Finding the biaxial strain in the (001) plane that gives ZrHfO4 (Pc) a target band gap

For ZrHfO4 (Pc) we ask which biaxial strain in the (001) plane gives a band gap of 5.92 eV within 0.01 eV. The answer comes from a series of HSE06@PBE calculations carried out in GPAW 26.7.0. Before these calculations, the structures had been relaxed with r2SCAN, which is not the method used for the values here. Our choice is restricted to -1.6, -0.8, 0, +0.8 and +1.6 %, because these are the only settings at which a run can be done.

We begin with +0.8 %, which gives 5.84 eV.

The value is below the target, but one run does not show the direction. So we try +1.6 %, which gives 5.77 eV.

Fitting a straight line through the last two results gives about −0.11 %. The next run is at 0 %, as close as we can get, and it gives 5.91 eV.

Since this lies within the tolerance, we stop here.

For reference, all of these runs are collected here in the order they were carried out.

```
strain (%)	band gap (eV)
0.8	5.84
1.6	5.77
0	5.91
```